The biaxial strain in the (010) plane at which the band gap of Bi2Se3 (Pnma) attains 1.215 eV, within 0.010 eV, was located by means of HSE06@PBE calculations in GPAW 26.7.0. The crystal structures used in these calculations had previously been relaxed with PBE+D3(BJ). Runs are available at -2.4, -1.6, -0.8 and 0 % and at no other settings.

The search started at -2.4 %, where the value obtained was 1.163 eV.

The result at the limiting setting was too low, which left a single direction open for the search. The value obtained with -0.8 % was 1.296 eV.

A straight line through the last two points reaches the target at about -1.77 %. The nearest available setting is -1.6 %, which gave 1.222 eV.

The result is within the tolerance, and no further runs were needed. In total the search took three runs.